**Al2TeSe4 (I4/m): finding the pressure that gives a wanted volume per atom**

At what pressure does the volume per atom of Al2TeSe4 (I4/m) reach 25.28 Å³, within 0.08 Å³? Calculations with r2SCAN in VASP were used to find out. Bear in mind that we can only look at 0, 0.5, 1 and 1.5 GPa, since those are the settings for which runs can be done here.

At 0 GPa, the starting point, the result is 26.87 Å³. The value so far is too high. Since pressure lowers the volume per atom, the next setting to try is 1 GPa, which gives 25.72 Å³. A straight-line estimate through the last two runs lands at about 1.38 GPa. Since 1.5 GPa is the nearest available setting, that was run next, giving 25.26 Å³. This is within the tolerance of the target, so the search stops here after three runs.